For Co2NiPtB4 (Pm), the aim is to find the biaxial strain in the (100) plane at which the volume per atom comes to 8.34 Å³ within 0.01 Å³. Calculations with PBEsol, carried out in VASP, settle the matter. It should be kept in mind that the available settings are restricted to -1.5, -1, -0.5 and 0 %, and no calculation can be performed between or beyond them.

The first run, at -1.5 %, gives 8.30 Å³. It is known that stretching a crystal usually gives it more volume. With the current value too low, this fixes the side on which the search must continue, and the run with -1 % returned 8.34 Å³. With this value inside the tolerance, the search comes to an end.